# Matching a target transverse speed of sound within crystals of two elements

Which of 11 crystals of two elements has a transverse speed of sound of 2.83 km/s within 0.10 km/s? The transverse speed of sound is calculated with rev-vdW-DF2 in CP2K 2026.2, one candidate at a time. For all candidates, the mean atomic mass is known beforehand and listed below.

| candidate | structure | mean atomic mass (u) |
|---|---|---|
| LuGa3 | Cu3Au type | 96.0 |
| ZrC | rock salt | 51.6 |
| LuIn3 | Cu3Au type | 129.9 |
| TaW | CsCl type | 182.4 |
| LaPb3 | Cu3Au type | 190.1 |
| GaN | rock salt | 41.9 |
| LaH2 | fluorite | 47.0 |
| RbF | rock salt | 52.2 |
| NbN | I4_1md | 53.5 |
| LuAl3 | Cu3Au type | 64.0 |
| ZrPd3 | Cu3Au type | 102.6 |

Previous results for crystals of two elements link a higher mean atomic mass mostly to a lower transverse speed of sound, and the choice is based on this.

For the first candidate, NbN, the transverse speed of sound is 5.36 km/s. The value exceeds the target, so LuIn3, with a higher mean atomic mass of 129.9 u, comes next and gives 1.65 km/s. Linearly, the last two results point to a mean atomic mass of about 105.6 u. Among the remaining candidates, ZrPd3 (102.6 u) is closest. It gives 2.83 km/s. It is thus the crystal sought, identified after three runs.